This entry finds the share of Cd replaced by Mg at which the Debye temperature of Cd4TeSeS2 (Pm) reaches 263.5 K, within 4.0 K. Calculations with PET-MAD-S 1.6+D3(BJ) in UPET supply each value. Runs are possible at 12.5, 50, 87.5 and 100 % only.

The first run, at 12.5 %, gives 191.7 K.

The opening run takes the outermost setting and falls short of the target. No setting lies further out, so the next candidate is 87.5 %. It gives 261.0 K. This lies within the tolerance, so the search stops here.